**Finding the pressure that gives TaAl2 (P6_222) a target change in volume per atom**

Calculations with EAM in LAMMPS are used to find at which pressure the change in volume per atom of TaAl2 (P6_222) comes to −8.2 %, within 0.4 %. Runs are possible only at 4, 8, 12 and 16 GPa.

The search begins at 4 GPa, which gives −3.1 %.

The first run was at an end of the available range, and the result came out too high. This leaves settings on one side only. The next choice is 12 GPa, which gives −8.1 %.

This value is within the tolerance of the target. The search took two runs in total.